The aim is to find the pressure at which the lattice parameter a of ScNbO4 (P-4m2) reaches 3.480 Å, within 0.003 Å. Calculations with PBE in VASP answer this. Only the settings 0, 4, 8 and 16 GPa were available for the runs.

A first calculation at 0 GPa returns 3.516 Å.

The value obtained so far is too high. Since pressure usually shortens the lattice parameters, the search moves to 4 GPa. This run gives 3.497 Å.

The last two runs suggest, on a straight line, a setting of about 7.6 GPa. The closest available choice is 8 GPa, which gives 3.480 Å.

The result falls within the tolerance. In total, the search took three runs.